Out of 9 crystals that contain carbon, one with a Debye temperature of 568 K is sought, within 20 K. Each candidate is calculated in turn with PET-OMAD-S in UPET.

The mean atomic mass of every candidate is known beforehand:

| candidate | structure | mean atomic mass (u) |
|---|---|---|
| ZrNbC2 | P4/mmm | 52.04 |
| Hf3VC2N2 | R3m | 79.81 |
| ZrHf2C2N | I4mm | 81.04 |
| Nb8CN7 | C2/m | 53.33 |
| TaNb2C3 | I4/mmm | 67.13 |
| GePb4C3 | P-4m2 | 117.18 |
| GeSn2Pb4C | P3m1 | 143.86 |
| HfTa4C5 | C2/m | 96.23 |
| Ti3VC2N2 | R3m | 30.82 |

For crystals that contain carbon, earlier results show that the Debye temperature is mostly lower where the mean atomic mass is higher. This helps in choosing which candidate to try. First comes HfTa4C5, with a Debye temperature of 497 K. Since the value is too low, Hf3VC2N2 is chosen next for its lower mean atomic mass, 79.81 u. It gives 545 K. A linear estimate through the last two points gives a mean atomic mass of about 71.94 u. The nearest candidate still untried is TaNb2C3, at 67.13 u, and it gives 568 K. The target of 568 K is met by TaNb2C3, at 568 K. That took three runs.